### Search for the strain along [001] under uniaxial stress that sets the volume per atom of TiO2 (Pbcn)

This section searches for the strain along [001] under uniaxial stress that gives TiO2 (Pbcn) a volume per atom of 10.553 Å³, with a tolerance of 0.005 Å³. All runs use LAK, as implemented in VASP. The available settings are limited to -0.8, 0, +0.8 and +1.6 %.

We start at 0 %, which gives 10.492 Å³. So far the value is too low. The next setting, +1.6 %, is chosen on the side indicated by the fact that stretching a crystal usually gives it more volume, and it gives 10.553 Å³. With this result inside the tolerance, the search is complete after two runs.